Using PBE in GPAW, I calculated the volume per atom for one candidate at a time, to find which of 9 crystals of space group Fmm2 reaches 25.6 Å³ within 1.0 Å³. The known values of mean atomic mass for the candidates are these:

```
candidate    mean atomic mass (u)
Al2Ga2SbAs3                 67.49
FeCoNi2B2                   42.30
Si3C                        24.07
K2Au2I3F3                   90.98
Si3GeO8                     23.74
Cs2Au2IBr5                 118.62
Si3SnO8                     27.58
Si2Ge3Sn2C                  65.44
CoNi2PtB2                   65.50
```

To choose the next candidate, I relied on earlier results for crystals of space group Fmm2: those with a higher mean atomic mass mostly show a larger volume per atom. Starting with K2Au2I3F3, I obtained a volume per atom of 36.4 Å³. To bring the value down, the next crystal needed a lower mean atomic mass. I took CoNi2PtB2, with 65.50 u, and the result was 9.7 Å³. As the value was too low, I moved to Al2Ga2SbAs3, whose mean atomic mass of 67.49 u is higher. It gave 25.2 Å³. That result identifies the crystal I was looking for, and no further candidates were examined.